We determine the biaxial strain in its plane at which GeP (single layer) has a maximum zone-centre phonon frequency without LO shift of 367 cm⁻¹. The tolerance is 1 cm⁻¹. Calculations use LDA as implemented in the unnamed code. Calculations are available only at 0, +0.75, +1.5 and +2.25 %.

We begin with 0 %, which gives 378 cm⁻¹. The opening run, at an extreme setting, returns too high a value. This leaves settings on one side only. With +0.75 %, the result is 374 cm⁻¹. Fitting a straight line to the last two points gives roughly +2.06 %. The nearest setting we can use is +2.25 %. It returns 367 cm⁻¹. It matches 367 cm⁻¹ within the tolerance. The search ends after three runs.